Finding the biaxial strain in the (100) plane that gives Zr2TiGeO8 (Cm) a chosen volume per atom

The aim here is to find the biaxial strain in the (100) plane at which the volume per atom of Zr2TiGeO8 (Cm) comes to 12.84 Å³, within 0.02 Å³. Each step is an LDA calculation run in SIESTA. Since calculations could be done at 0, +1, +2 and +3 % only, the question must be answered among these values.

We begin at +2 % and obtain 13.09 Å³. Because stretching a crystal usually gives it more volume and the current value is too high, the search moves to +1 %. The result there is 12.96 Å³. Drawing a straight line through the last two results, we expect the target near +0.1 %. We therefore run at 0 %, the closest available setting, and obtain 12.83 Å³. This lies within the tolerance, so 12.84 Å³ counts as reached after three runs in total.

For reference, the table below gathers all the runs, in the order in which they were made.

| strain (%) | volume per atom (Å³) |
|---|---|
| 2 | 13.09 |
| 1 | 12.96 |
| 0 | 12.83 |